The question is which of 12 crystals of three elements has an estimated Vickers hardness of 4.8 GPa, within 0.1 GPa. I calculate the estimated Vickers hardness with GFN1-xTB in tblite 0.8.0, one candidate at a time.

From earlier calculations I already have the mean nearest-neighbour distance of every candidate. They are listed here.

<table>
<tr><th>candidate</th><th>mean nearest-neighbour distance (Å)</th></tr>
<tr><td>Al8As7P (Pmm2)</td><td>2.4021</td></tr>
<tr><td>Ga3As2P (I-4m2)</td><td>2.4714</td></tr>
<tr><td>Al6As5P (P3m1)</td><td>2.4033</td></tr>
<tr><td>Si9Ge2Sn (Fmm2)</td><td>2.4253</td></tr>
<tr><td>Ga3InAs4 (P-4m2)</td><td>2.4901</td></tr>
<tr><td>Si2Ge3Sn3 (Fmm2)</td><td>2.5073</td></tr>
<tr><td>AlGa2P3 (P3m1)</td><td>2.4203</td></tr>
<tr><td>Al3As2P (Cc)</td><td>2.3838</td></tr>
<tr><td>Si2Ge3Sn (Cc)</td><td>2.4694</td></tr>
<tr><td>Si4Ge3C (P-43m)</td><td>2.2021</td></tr>
<tr><td>Al3GaP4 (Pm)</td><td>2.4036</td></tr>
<tr><td>In6P5N (P31m)</td><td>2.4535</td></tr>
</table>

Earlier results for crystals of three elements show that those with a larger mean nearest-neighbour distance mostly have a lower estimated Vickers hardness. This relation guides the choice among the candidates.

First run: In6P5N, giving 3.8 GPa. The value lies below the target, which points to a smaller mean nearest-neighbour distance. The next candidate is Al3As2P, with 2.3838 Å, and it yields 4.8 GPa. The result meets the target value 4.8 GPa, so this is the crystal I was looking for.